Among 9 crystals that contain lithium, which one has a Debye temperature of 323 K, within 20 K? We calculate the Debye temperature one candidate at a time with PET-OMat-S in UPET. Each candidate's volume per atom is already known from earlier calculations, and the table below lists them:

| candidate | volume per atom (Å³) |
|---|---|
| Li2AgN (P4/mmm) | 16.0 |
| Li3AuCl4 (I4/mmm) | 19.1 |
| Li2TaNbO6 (R-3) | 11.0 |
| Li6Sb2Se3S3 (P1) | 22.1 |
| Li2AlGaSe4 (Pc) | 23.9 |
| Li2CoCuO4 (I-4m2) | 8.6 |
| LiCo2O4 (Imma) | 9.4 |
| LiVTe2 (R-3m) | 23.6 |
| CaLi3MnAs3 (R-3) | 19.8 |

Earlier results for crystals that contain lithium show that a larger volume per atom mostly goes with a lower Debye temperature, and we use that to pick the next candidate.

First up is Li2CoCuO4, which gives 630 K. The result is too high, so a crystal with a larger volume per atom comes next: Li3AuCl4, with a volume per atom of 19.1 Å³. It gives 201 K. The linear estimate from the last two results is a volume per atom of about 16.1 Å³. Of those left, Li2AgN is nearest, with 16.0 Å³, and it comes out at 334 K. That settles it: this crystal is the one we were looking for.